Target: a Fermi velocity of 7.59 ×10⁵ m/s, within 0.10 ×10⁵ m/s. Candidates: 8 crystals of space group Cmmm that contain molybdenum. Method: PBE in CP2K, one candidate per run. Known mean atomic masses of the candidates:

| candidate | mean atomic mass (u) |
|---|---|
| TiMo3 | 83.9 |
| ReMo | 141.1 |
| AgMo3 | 98.9 |
| TiMo | 71.9 |
| WMo | 139.9 |
| TaMo3 | 117.2 |
| AlMo | 61.5 |
| VMo3 | 84.7 |

Among crystals of space group Cmmm that contain molybdenum, earlier results link a higher mean atomic mass to a higher Fermi velocity in most cases. The search uses this.

Candidate one is TaMo3, at 6.98 ×10⁵ m/s.

Since the result lies below the target, WMo comes next, with a higher mean atomic mass of 139.9 u. Its value is 7.64 ×10⁵ m/s.

That matches the target of 7.59 ×10⁵ m/s, so this is the crystal sought. The search ends after two runs.